We look for the strain along [001] under uniaxial stress that gives ZnSe (zinc blende) a volume per atom of 22.41 Å³, within 0.01 Å³. Each run is a PBEsol calculation in VASP. Runs were possible at a fixed set of settings only. These were -2, -1, 0, +1 and +2 %.

At +1 %, the calculation gives 22.46 Å³.

The current value is too high. Here the physics helps, since stretching a crystal usually gives it more volume. The next setting is therefore 0 %. It gives 22.40 Å³.

This is close enough to the target of 22.41 Å³. The search stops after two runs.

To hit 22.41 Å³ exactly, the setting would be roughly +0.17 %, judging by interpolation between the runs.